## Finding the biaxial strain in the (001) plane that gives TiW (CsCl type) a target mean nearest-neighbour distance

At which biaxial strain in the (001) plane does the mean nearest-neighbour distance of TiW (CsCl type) reach 2.7578 Å, within 0.0005 Å? We answer this with PW91 calculations in ABINIT. Keep in mind that runs are possible only at -1, -0.5, 0, +0.5 and +1 %.

The first run, at 0 %, gives 2.7526 Å. So far the result is too low. We know that stretching a crystal usually moves its atoms apart, and this tells us which side to move to. The next setting is +0.5 %, and it gives 2.7552 Å. Fitting a straight line through the last two results gives about +1.00 %. The next run is at +1 %, as close as we can get, and it gives 2.7581 Å. With 2.7581 Å at +1 %, we are within range of 2.7578 Å, and the search ends after three runs.